Search for the biaxial strain in the (0001) plane that gives HfMoCN (P3m1) a target mean nearest-neighbour distance

The question is at which biaxial strain in the (0001) plane the mean nearest-neighbour distance of HfMoCN (P3m1) reaches 2.1977 Å, within 0.0020 Å. Calculations with PBEsol in VASP answer it. The set of accessible settings is limited to -1.5, 0, +1.5 and +3 %.

A first run at 0 % gives 2.1818 Å.

The last result was too low. It follows from physics that stretching a crystal usually moves its atoms apart. The search accordingly proceeds to +3 %. The run gives 2.2108 Å.

By a straight line through the last two points, the target lies near +1.6 %. +1.5 % is the nearest setting available. It yields 2.1968 Å.

The condition is fulfilled. No further runs are needed.

Below, the runs are listed in the order in which they were carried out.

| strain (%) | mean nearest-neighbour distance (Å) |
|---|---|
| 0 | 2.1818 |
| 3 | 2.2108 |
| 1.5 | 2.1968 |